Among 14 crystals that contain magnesium, a crystal with a band gap of 0.83 eV, within 0.10 eV, was sought. Candidates were calculated one after another with SCAN in VASP.

For all candidates, the mean atomic mass had been known in advance:

```
candidate            structure  mean atomic mass (u)
MgGeO3                    Cmcm                 28.99
MgSe               zinc blende                 51.64
MgBe2As2                 P-3m1                 38.43
KMgH3         cubic perovskite                 13.29
K2MgO2                    Immm                 26.90
MgZnCd2O4                 Amm2                 47.31
MgZnSeS                    R3m                 50.18
MgCd3O4                   Amm2                 53.19
NaMgCuTe2                P-4m2                 73.21
Mg3In                 P6_3/mmc                 46.93
Mg2Pb             antifluorite                 85.27
Mg4TiSiO8                F-43m                 21.51
Mg2BeCd2HgS6                Pm                 56.28
MgSc2Tl                Heusler                 79.65
```

For crystals that contain magnesium, earlier results showed that the band gap was mostly smaller where the mean atomic mass was higher. The search made use of this.

Calculation began with K2MgO2, whose band gap came out at 1.47 eV. The value lay above the target. MgBe2As2, with a higher mean atomic mass of 38.43 u, was calculated next and gave 0.79 eV. This was the crystal that had been looked for, and the search ended.